**Tuning the ionisation energy of AlAs (zinc blende) by thickness of a film with (110) faces**

At which thickness of a film with (110) faces does the ionisation energy of AlAs (zinc blende) reach 5.125 eV, within 0.003 eV? We answer this with RPBE calculations in GPAW. The geometries were taken from an earlier relaxation with PBE. The settings available for the runs are 4.1, 10.1, 16.2 and 22.3 Å, and no others.

At 16.2 Å, the first result is 5.116 eV.

Too low so far. To learn which way to move, we add a run at 10.1 Å, which gives 5.124 eV.

That is within the tolerance, and the search ends after two runs.